Among 9 crystals that contain tin, we look for one with a density of states near the Fermi level of 0.350 states/eV per atom, within 0.030 states/eV per atom. We calculate candidates one by one with AM05 in VASP. Earlier calculations give the volume per atom of each candidate:

| candidate | structure | volume per atom (Å³) |
|---|---|---|
| In2Ni3Sn | P6/mmm | 16.7 |
| TaGeSnC | Pmm2 | 19.3 |
| GeSn | zinc blende | 28.9 |
| Ta3Mn3Sn2 | P-6m2 | 16.1 |
| NiAuSn | I4/mmm | 16.9 |
| SnGeSiC | Pmm2 | 18.0 |
| TiSn | NiAs type | 21.3 |
| Ti3Mn3Sn2 | P-6m2 | 15.3 |
| Ge2SnC | R3m | 19.5 |

For crystals that contain tin, earlier results link a larger volume per atom to a lower density of states near the Fermi level in most cases. We let this steer the search.

Our first choice, Ti3Mn3Sn2, yields 1.103 states/eV per atom. That is too high, so we turn to a crystal with a larger volume per atom: TiSn, with 21.3 Å³. It gives 0.856 states/eV per atom. Too high. A larger volume per atom should help, so we try GeSn (28.9 Å³) and get 0.043 states/eV per atom. With a target of 0.350 states/eV per atom, the results and the search rule bound the volume per atom below by 21.3 Å³ and above by 28.9 Å³. No untried candidate lies within these bounds, so the search stops after three runs without a result. The closest result is that of GeSn, 0.043 states/eV per atom.